Among 12 single layers, we look for an electron affinity of 2.097 eV, give or take 0.100 eV. The candidates are calculated one after another using PBE0@PBE in GPAW 26.7.0. All calculations start from structures relaxed earlier with rev-vdW-DF2.

Earlier work has given us the band gap for all candidates, shown in the following table.

| candidate | band gap (eV) |
|---|---|
| WSe2 | 2.88 |
| GeSnTe2 | 1.69 |
| CdPSe3 | 2.97 |
| InI | 3.58 |
| MoO3 | 3.93 |
| BN | 6.33 |
| ZrSnF6 | 7.08 |
| SiC | 4.02 |
| BaSnF4 | 5.88 |
| WMoTe2Se2 | 2.40 |
| WS2 | 3.06 |
| PbHClO | 5.11 |

For single layers, earlier results suggest a simple guide: a larger band gap usually comes with a smaller electron affinity.

1. Our first calculation is for WMoTe2Se2, and it gives an electron affinity of 2.995 eV.
2. With the result above the target, the next choice is InI, which has a larger band gap of 3.58 eV. Its result is 2.039 eV.

That meets the target of 2.097 eV, and this crystal is the one we were after.